The task is to identify, among 14 crystals of space group P3m1, one with a Debye temperature of 115.6 K within 8.0 K. Calculations with MACE-MPA-0+D3(BJ) in MACE are carried out for one candidate at a time. The known values of mean atomic mass for the candidates are collected in the table below.

```json
[
  {"candidate": "Al6SbAs5", "mean atomic mass (u)": 54.9},
  {"candidate": "MgHgS2", "mean atomic mass (u)": 72.3},
  {"candidate": "Al4SbAs2P", "mean atomic mass (u)": 51.3},
  {"candidate": "Mg3ZnSe4", "mean atomic mass (u)": 56.8},
  {"candidate": "AlIn3Bi4", "mean atomic mass (u)": 150.9},
  {"candidate": "ZnHgS2", "mean atomic mass (u)": 82.5},
  {"candidate": "GaInSb2", "mean atomic mass (u)": 107.0},
  {"candidate": "Zn3Hg3Te5S", "mean atomic mass (u)": 122.3},
  {"candidate": "AlSiCN", "mean atomic mass (u)": 20.3},
  {"candidate": "In6SbAs5", "mean atomic mass (u)": 98.8},
  {"candidate": "Zn2Cd2TeSe2S", "mean atomic mass (u)": 84.1},
  {"candidate": "Ga6SbAs5", "mean atomic mass (u)": 76.2},
  {"candidate": "In4SbAs2P", "mean atomic mass (u)": 95.2},
  {"candidate": "MgBeHg2S4", "mean atomic mass (u)": 70.3}
]
```

Within crystals of space group P3m1, earlier results suggest that the Debye temperature is mostly lower where the mean atomic mass is higher. The candidates are chosen with this in mind. The search started from In6SbAs5, for which the calculated Debye temperature is 197.7 K. Since the value exceeds the target, the next candidate was chosen with a higher mean atomic mass. This is GaInSb2, at 107.0 u, and the result was 205.5 K. For GaInSb2, the rule of thumb did not hold: the result moved away from the target. Evidently more than the mean atomic mass is involved, and the search proceeds. Since the value exceeds the target, the next candidate was chosen with a higher mean atomic mass. This is Zn3Hg3Te5S, at 122.3 u, and the result was 149.1 K. As the value is too high, the search moved to a higher mean atomic mass, taking AlIn3Bi4 (150.9 u). The outcome was 118.5 K. This crystal meets the requirement, and the search is accordingly closed.